Using SIESTA 5.4.2 with PBEsol+D3(BJ), we calculate the formation energy of one candidate at a time until one of the 10 crystals that contain antimony comes within 0.01 eV/atom of −0.30 eV/atom.

The following table gives the mean nearest-neighbour distance for each candidate, as obtained in earlier calculations.

```
candidate        structure  mean nearest-neighbour distance (Å)
Al4GaSb2As3          I-4m2                                 2.52
In4SbAs2P             Amm2                                 2.61
GaIn4Sb3As2             Cm                                 2.62
GaIn4Sb2As3             Cm                                 2.60
Al4InSb2As3             Cm                                 2.51
GaHgSbSe               R3m                                 2.54
Bi4Sb4Te10SeS           P1                                 2.96
Al3In2Sb2As3            Cm                                 2.53
GaSb           zinc blende                                 2.63
Al5SbAs4               R3m                                 2.47
```

Among crystals that contain antimony, a larger mean nearest-neighbour distance has mostly gone with a higher formation energy in earlier results. This tells us where to look first.

For Al3In2Sb2As3, our first candidate, the calculation gives −0.16 eV/atom. To bring the result down, we pick a crystal with a smaller mean nearest-neighbour distance, namely Al5SbAs4 at 2.47 Å. The calculation gives −0.30 eV/atom. This crystal is the one we were looking for, since its result lies within the tolerance of the target.